Which share of Zr replaced by Al gives ZrHf (WC type) the right volume per atom

At which share of Zr replaced by Al does ZrHf (WC type) reach a volume per atom of 19.00 Å³, within 0.10 Å³? We answer that by running PBEsol calculations in VASP. Keep in mind that the choices are 0, 25, 50, 75 and 100 %. We can't do a run at any other setting.

Our first run is at 75 %, and it comes out at 19.47 Å³.

The value is above the target, but one run doesn't tell us which way to move. At 100 % we get 19.03 Å³. So we're within the tolerance, and that ends the search.